At which biaxial strain in the (001) plane does the density of AlGa6InN8 (P-42m) reach 5.844 g/cm³, within 0.010 g/cm³? Calculations with PBE in Quantum ESPRESSO 7.5 should answer this. Calculations can be done at -2.4, -1.2, 0, +1.2 and +2.4 % and at no other setting.

Run one is at 0 % and yields 5.771 g/cm³. So far the result is too low. We know that stretching a crystal usually lowers its density. That points to -1.2 %, which gives 5.838 g/cm³. This meets the target, and we stop.